**Which of the crystals of four elements has the transverse speed of sound we want?**

Among 12 crystals of four elements, the aim is one with a transverse speed of sound of 1.34 km/s, give or take 0.08 km/s. The transverse speed of sound is calculated with PET-OMAD-S in UPET for one candidate after another.

Already on hand for all candidates is the mean atomic mass, given below.

| candidate | mean atomic mass (u) |
|---|---|
| CsKMgTe2 (P-4m2) | 90.3 |
| Zn2AlAgSe4 (I-42m) | 72.7 |
| Y2Sc2AlN5 (I4/mmm) | 36.5 |
| Mg2ZnPbTe4 (Cm) | 103.9 |
| Ga2In2AsN3 (Cm) | 60.8 |
| Mg2Zn2CdTe5 (I-4m2) | 93.0 |
| TiGeSnC (P3m1) | 62.8 |
| Zr4AlInN2 (P-6m2) | 66.8 |
| Mg2ZnHgTe4 (Cm) | 103.1 |
| Mg3Zn4HgS8 (R3m) | 49.5 |
| AlIn3As3P (Pm) | 78.4 |
| GaIn2AsN2 (Imm2) | 67.0 |

Among crystals of four elements, a higher mean atomic mass has mostly gone together with a lower transverse speed of sound in earlier results, and that pattern guides the search.

1. A calculation for AlIn3As3P opens the search and yields 2.37 km/s.
2. Since the value is above the target, Mg2ZnPbTe4 follows, its mean atomic mass of 103.9 u being higher. It returns 1.31 km/s.

This crystal fits, and the search ends here.